The aim is to find the biaxial strain in the (0001) plane at which the mean nearest-neighbour distance of Al3Ga3SbAs5 (P3m1) reaches 2.5036 Å, to within 0.0010 Å. Calculations with PET-OMat-S in UPET 0.3.1 are used for this. The available settings are limited to -2, -1, 0, +1 and +2 %.

A first run at 0 % yields 2.4969 Å. So far the value is too low. It is known that stretching a crystal usually moves its atoms apart. Accordingly, +1 % is tried next and gives 2.5006 Å.

A linear estimate from the last two runs puts the target near +1.8 %. The closest setting available, +2 %, gives 2.5042 Å. That meets the target of 2.5036 Å within the tolerance, and the search stops after three runs.